# Minimum direct gap across crystals of space group P3m1

The aim is a minimum direct gap of 2.5 eV, within 0.1 eV, among 11 crystals of space group P3m1. Each candidate gets its own B3LYP calculation in VASP. Before these calculations, all crystal structures had been relaxed with PBEsol. Known mean atomic mass for all candidates:

```json
[
  {"candidate": "MgSiN2", "mean atomic mass (u)": 20.1},
  {"candidate": "Zn2CdTe2Se", "mean atomic mass (u)": 96.2},
  {"candidate": "SiGe3", "mean atomic mass (u)": 61.5},
  {"candidate": "MgGeN2", "mean atomic mass (u)": 31.2},
  {"candidate": "AlIn2Sb3", "mean atomic mass (u)": 103.7},
  {"candidate": "In3P2N", "mean atomic mass (u)": 70.1},
  {"candidate": "AlGa2N3", "mean atomic mass (u)": 34.7},
  {"candidate": "InAlN2", "mean atomic mass (u)": 42.5},
  {"candidate": "AlIn2As3", "mean atomic mass (u)": 80.2},
  {"candidate": "AlGaInAs3", "mean atomic mass (u)": 72.7},
  {"candidate": "ZnHg2Te3", "mean atomic mass (u)": 141.6}
]
```

Earlier results for crystals of space group P3m1 show that those with a higher mean atomic mass mostly have a smaller minimum direct gap. This guides the choice among the candidates.

1. Starting with AlGa2N3, the result is 4.1 eV.
2. Above target, so the next pick is AlIn2As3, whose mean atomic mass, 80.2 u, is higher. Result: 1.4 eV.
3. A linear estimate from the last two results places the target near a mean atomic mass of 61.7 u. The closest remaining candidate is SiGe3 (61.5 u), which gives 1.2 eV.
4. The result for SiGe3 moved away from the target, against the rule of thumb, so mean atomic mass is not all that counts. The search goes on. With the value too low, InAlN2 comes next for its lower mean atomic mass of 42.5 u, and it gives 2.6 eV.

That matches the target within tolerance, and the search ends with this crystal.